Aim: find the share of Cs replaced by K at which Cs2Se3 (Cmc2_1) has a density of 3.873 g/cm³ (tolerance 0.050 g/cm³). Method: PET-MAD-S 1.6, run in UPET. Calculations are limited to the settings 0, 25, 50, 75 and 100 %.

Run 1, at 25 %, gives 4.043 g/cm³. That is above the target. With only one point the direction is unclear, so a second run at 75 %, giving 3.629 g/cm³. The last two runs, joined by a straight line, meet the target at roughly 46 %. Using 50 %, the nearest available, gives 3.886 g/cm³. That meets the target of 3.873 g/cm³ within tolerance. No further runs needed.

Each of the runs above appears in the following table, in chronological order.

| share replaced (%) | density (g/cm³) |
|---|---|
| 25 | 4.043 |
| 75 | 3.629 |
| 50 | 3.886 |